**A target surface energy among films with (11-20) faces**

Which crystal, of 11 films with (11-20) faces, reaches a surface energy of 1.14 J/m², within 0.03 J/m²? Candidates are calculated singly with PBE in VASP. From earlier calculations, the mean nearest-neighbour distance is known for every candidate:

| candidate | crystal structure | film | mean nearest-neighbour distance (Å) |
|---|---|---|---|
| Sn3Te2Se(11-20) | P-3m1 | 6.7 Å | 3.0212 |
| MgZnO2(11-20) | R3m | 4.9 Å | 1.9052 |
| Al3Ga2As5(11-20) | R3m | 8.1 Å | 2.4627 |
| MgZn2HgO4(11-20) | P3m1 | 6.7 Å | 1.9551 |
| KCaCO3F(11-20) | P-6m2 | 10.3 Å | 1.7883 |
| ZnGeN2(11-20) | R3m | 8.1 Å | 1.8646 |
| SiC(11-20) | P3m1 | 6.2 Å | 1.7185 |
| Al4GaP5(11-20) | R3m | 3.9 Å | 2.3018 |
| Pb2TeS(11-20) | R-3m | 6.7 Å | 2.9678 |
| MgSnN2(11-20) | P-6m2 | 5.6 Å | 2.1156 |
| AlIn2P3(11-20) | P3m1 | 6.2 Å | 2.4529 |

Earlier results for films with (11-20) faces suggest that a larger mean nearest-neighbour distance usually comes with a lower surface energy. The search uses this.

1. For AlIn2P3(11-20), the first candidate, the surface energy comes out as 0.68 J/m².
2. Since the value is too low, MgSnN2(11-20) is tried next for its smaller mean nearest-neighbour distance of 2.1156 Å. It gives 1.00 J/m².
3. A straight line through the last two results puts the target at a mean nearest-neighbour distance of about 1.9680 Å. MgZn2HgO4(11-20) comes nearest among those left, at 1.9551 Å, and gives 0.65 J/m².
4. MgZn2HgO4(11-20) goes against the rule of thumb: its result lies further from the target. The mean nearest-neighbour distance alone does not decide. The search goes on. Since the value is too low, SiC(11-20) is tried next for its smaller mean nearest-neighbour distance of 1.7185 Å. It gives 2.50 J/m².
5. The last two results, joined by a straight line, reach the target at a mean nearest-neighbour distance of about 1.8924 Å. Of those left, MgZnO2(11-20) (1.9052 Å) is closest. It gives 1.13 J/m².

That matches 1.14 J/m² within the tolerance. The search stops after five runs.